## Locating a wanted shear modulus among elemental crystals

One candidate at a time, CHGNet 0.3.0 calculations in the chgnet package give the shear modulus of 11 elemental crystals, with the aim of reaching 24 GPa within 1 GPa. Earlier calculations give the following volume per atom for each of the candidates.

<table>
<tr><th>candidate</th><th>structure</th><th>volume per atom (Å³)</th></tr>
<tr><td>Au</td><td>fcc</td><td>18.15</td></tr>
<tr><td>Cu</td><td>fcc</td><td>11.83</td></tr>
<tr><td>Ac</td><td>fcc</td><td>45.45</td></tr>
<tr><td>Ti</td><td>hcp</td><td>17.44</td></tr>
<tr><td>Co</td><td>hcp</td><td>10.90</td></tr>
<tr><td>Hf</td><td>fcc</td><td>22.39</td></tr>
<tr><td>Ag</td><td>fcc</td><td>17.98</td></tr>
<tr><td>C</td><td>diamond</td><td>5.70</td></tr>
<tr><td>Si</td><td>diamond</td><td>20.36</td></tr>
<tr><td>Ru</td><td>hcp</td><td>13.96</td></tr>
<tr><td>Pt</td><td>hcp</td><td>15.72</td></tr>
</table>

Since earlier results for elemental crystals show that those with a larger volume per atom mostly have a lower shear modulus, the volume per atom of each candidate offered a guide to where its shear modulus would lie.

For the first candidate, Ag, the calculated shear modulus is 17 GPa.

This is below the target, and Ti is chosen next for its smaller volume per atom of 17.44 Å³. It yields 9 GPa.

For Ti, the value moved away from the target. The volume per atom is evidently not the only factor, and the search continues. With the value too low, a candidate with a smaller volume per atom follows. Pt, whose volume per atom is 15.72 Å³, gives 24 GPa.

This matches the target of 24 GPa, so the search stops with this crystal.